Aim: a crystal among 13 crystals of space group Cm with a minimum direct gap of 1.23 eV, within 0.10 eV. Method: PBE in SIESTA 5.4.2, one candidate at a time. Earlier calculations give the following mean nearest-neighbour distance for the candidates.

```
candidate   mean nearest-neighbour distance (Å)
Pb3TeSeS                                 3.0179
AlB5Sb6                                  2.3288
Ga8AsP7                                  2.4016
AlInO3                                   1.9283
LuAl2GaO6                                1.8508
Mg5CdO6                                  2.0148
HgPb4SeS4                                2.7848
Cs2BrClO6                                1.9466
Al3GaSb3P                                2.5555
ScBiO3                                   2.1322
Cd2SeS                                   2.5853
Al6SbAs3P2                               2.4543
ScGa3O6                                  1.9483
```

Earlier results for crystals of space group Cm show that those with a larger mean nearest-neighbour distance mostly have a smaller minimum direct gap. I use this to guide the choice of the next candidate. Run 1: ScGa3O6, with a minimum direct gap of 2.43 eV. With the result above the target, I go to a larger mean nearest-neighbour distance and calculate Ga8AsP7 (2.4016 Å). It gives 1.37 eV. I estimate with a straight line through the last two results that the target lies at a mean nearest-neighbour distance of about 2.4615 Å. The nearest remaining candidate, Al6SbAs3P2 (2.4543 Å), gives 1.20 eV. This is the crystal sought. The search is complete.